Among 10 films that contain tungsten, we look for a density of states near the Fermi level of 0.60 states/eV per atom within 0.03 states/eV per atom, computing each candidate with PBEsol in the unnamed code. For each candidate, the mean nearest-neighbour distance is known from earlier calculations. The table lists these values.

```
candidate      crystal structure   film  mean nearest-neighbour distance (Å)
Ta4W(100)                   I4/m  3.6 Å                                 2.65
PdPtW(100)                  Imm2  6.9 Å                                 2.62
CrW2MoN4(010)                 Cm  5.7 Å                                 2.01
WMoSi3Ge(010)               Amm2  4.6 Å                                 2.53
TiWPC(11-20)                 R3m  6.3 Å                                 2.16
CoW(11-20)               WC type  8.1 Å                                 2.46
Ta3WMo2(010)                Amm2  4.8 Å                                 2.54
TaWMo3(010)                   Cm  8.9 Å                                 2.65
Ta2WCN2(010)                Amm2  8.8 Å                                 2.14
NbWO4(100)                  Cmmm  3.5 Å                                 1.94
```

Earlier results indicate that, among films that contain tungsten, the density of states near the Fermi level is mostly higher when the mean nearest-neighbour distance is larger. We let this guide the search. The search opens with CoW(11-20). Its density of states near the Fermi level is 1.15 states/eV per atom. Since the result is too high, we go to a smaller mean nearest-neighbour distance: NbWO4(100), at 1.94 Å, gives 0.60 states/eV per atom. With its value inside the tolerance around the target of 0.60 states/eV per atom, this crystal completes the search after two runs.